### Tuning the density of CaSn3 (Cu3Au type) through the biaxial strain in the (001) plane

This section searches for the biaxial strain in the (001) plane at which CaSn3 (Cu3Au type) has a density of 5.968 g/cm³, within 0.008 g/cm³. The runs use MACE-MPA-0 in MACE. Results are available for -1.5, -0.75, 0, +0.75 and +1.5 %, and nowhere in between.

The first run, at -1.5 %, gives 6.128 g/cm³. It is known that stretching a crystal usually lowers its density. With the current value too high, the next setting is -0.75 %, and it gives 6.089 g/cm³. By a linear estimate from the last two runs, the target lies at about +1.58 %. Running at +1.5 %, the nearest available setting, gives 5.971 g/cm³. With 5.971 g/cm³ at +1.5 %, the target of 5.968 g/cm³ is met, and the search ends after three runs.